Which of these 13 crystals of space group C2/m reaches a density of 7.15 g/cm³ (within 0.10 g/cm³)? We check one candidate after another with PET-OMat-S+D3(BJ) calculations in UPET.

For each candidate the mean atomic mass is already available:

```
candidate      mean atomic mass (u)
TiO2                           26.6
Sc4GaInN6                      37.4
Y2Si2O7                        31.5
ZrHfSn2Se4S4                   79.3
In2Si2O7                       36.2
Sb2As2Te3Se2S                  96.6
GaSe                           74.3
GaAgBr4                        82.9
AgNbO3                         49.8
ZrHf3Se8                      104.9
AlSe                           53.0
InSe                           96.9
YCl3                           48.8
```

To choose among the candidates, we lean on earlier results for crystals of space group C2/m. In those, a higher mean atomic mass mostly came with a higher density.

1. The first candidate, Y2Si2O7, gives 3.99 g/cm³.
2. The result is below the target, so we move to a higher mean atomic mass and try InSe, at 96.9 u. It gives 6.37 g/cm³.
3. To bring the value up, we choose a crystal with a higher mean atomic mass, namely ZrHf3Se8 (104.9 u). The result is 7.17 g/cm³.

This is close enough to the target of 7.15 g/cm³, so the search ends with this crystal after three runs.